Which of 10 crystals that contain carbon has a density of 4.1 g/cm³, within 0.2 g/cm³? The density is calculated for one candidate at a time with PBE+D3(BJ) in GPAW. Known beforehand is the mean atomic mass of every candidate:

| candidate | structure | mean atomic mass (u) |
|---|---|---|
| SiC | NiAs type | 20 |
| TaSbC2 | R3m | 82 |
| SnC3 | P-6m2 | 39 |
| Mg2C | antifluorite | 20 |
| Si4SnC7 | P-6 | 26 |
| VBiC2 | P6_3mc | 71 |
| As2TeC2 | P-3m1 | 60 |
| YCBr | C2/m | 60 |
| GePbCO | P3m1 | 77 |
| Zn2C | antifluorite | 48 |

In crystals that contain carbon, mean atomic mass and density mostly rise together, according to earlier results. So a higher mean atomic mass points to a higher density. This guides the choice.

1. First comes TaSbC2, with a density of 7.5 g/cm³.
2. The value is too high. So the next pick is SnC3, whose mean atomic mass is lower, at 39 u. It gives 4.1 g/cm³.

This crystal matches the target. The search ends after two runs.